## Selecting crystals that contain lanthanum by their elastic constant C13

The aim was to find which of 11 crystals that contain lanthanum has an elastic constant C13 of 104.09 GPa, within 2.00 GPa. Candidates were calculated one after another using MACE-MPA-0 in MACE. The mean nearest-neighbour distance of each candidate is known from earlier calculations and is listed below.

| candidate | mean nearest-neighbour distance (Å) |
|---|---|
| La2InCu (P4/mmm) | 3.238 |
| La2YScO6 (P3m1) | 2.299 |
| La2YScO6 (P-3m1) | 2.314 |
| LaLuAl2O6 (P4/mmm) | 2.010 |
| LaRu2SbO6 (R3) | 2.112 |
| LiLaTi2O6 (P4/mmm) | 2.094 |
| La2AgAu4Sn (R-3m) | 3.083 |
| LaScMn2O6 (P-3m1) | 2.016 |
| LaYSc2O6 (P-3m1) | 2.127 |
| LaY2ScO6 (R3) | 2.197 |
| La2ScGaO6 (P4/mmm) | 2.128 |

Earlier results for crystals that contain lanthanum show that those with a larger mean nearest-neighbour distance mostly have a lower elastic constant C13. This trend guides the choice of candidates. For the first candidate, LiLaTi2O6, the elastic constant C13 came out as 133.22 GPa. With the result above the target, we turned to La2YScO6 (P3m1), whose mean nearest-neighbour distance of 2.299 Å is larger. It yielded 78.90 GPa. The last two results define a straight line that reaches the target at a mean nearest-neighbour distance of about 2.204 Å. The nearest remaining candidate, LaY2ScO6 with 2.197 Å, gave 76.47 GPa. Contrary to the rule of thumb, LaY2ScO6 moved the result away from the target. Factors other than the mean nearest-neighbour distance must also play a part. Since the value was below the target, we chose a crystal with a smaller mean nearest-neighbour distance. The choice was LaRu2SbO6, at 2.112 Å, which gave 102.94 GPa. It is therefore the crystal that was looked for. The search required four runs.